### Determination of the biaxial strain in the (001) plane required for a target Fermi velocity in ScAl3 (Cu3Au type)

The biaxial strain in the (001) plane at which the Fermi velocity of ScAl3 (Cu3Au type) reaches 7.040 ×10⁵ m/s, within 0.020 ×10⁵ m/s, was determined from PBE calculations performed with SIESTA. No runs are possible at settings other than -1.5, -0.75, 0, +0.75 and +1.5 %.

At 0 %, a value of 7.178 ×10⁵ m/s was obtained.

The first result is above the target, so a second point at -0.75 % was calculated to find the direction of change. A value of 7.244 ×10⁵ m/s was obtained.

A linear estimate from the previous two runs suggests +1.57 %. Accordingly, +1.5 % was chosen as the nearest available setting, yielding 6.874 ×10⁵ m/s.

A linear estimate based on the last two results places the target near +0.49 %. The closest available setting is +0.75 %, at which 7.033 ×10⁵ m/s was obtained.

This is within the tolerance, and the search was therefore ended.